The question is: what share of Ir replaced by Co brings the lattice parameter a of Ir (fcc) to 3.57 Å, to within 0.02 Å? The calculations use PBEsol in GPAW 26.7.0. Runs can be done at 0, 25, 75 and 100 %, and at no other setting.

Starting at 25 %, the calculation gives 3.75 Å. The value is above the target. With only one run we cannot tell which way to move, so we try 0 %. The result is 3.83 Å. The linear estimate from the last two runs is about 81 %. At 75 %, the nearest available setting, the result is 3.56 Å. No further runs are needed, because this value is within the tolerance. In total, the search took three runs.